The density as a search criterion across crystals that contain selenium

Target: a density of 7.234 g/cm³, within 0.090 g/cm³. Candidates: 8 crystals that contain selenium. Method: PBE in the unnamed plane-wave code, one candidate per run. We already know the mean atomic mass of all candidates. The table shows it.

```
candidate	mean atomic mass (u)
Ge2Se3 (P-3m1)	76
NaVSe2 (R-3m)	58
CdGa2Se4 (I-4)	81
Ga2Se (P6_3/mmc)	73
CdSe4 (Pm-3m)	86
PtSe2 (P-1)	118
Y3Se2 (R-3m)	85
WSe3 (P4/mmm)	105
```

Among crystals that contain selenium, those with a higher mean atomic mass mostly have a higher density, according to earlier results. The search uses this trend.

1. We start with Ge2Se3. It gives 5.441 g/cm³.
2. Below the target, the search moves to a higher mean atomic mass and takes WSe3 (105 u). This gives 7.182 g/cm³.

The result for WSe3 is 7.182 g/cm³, within the tolerance. The search needed two runs.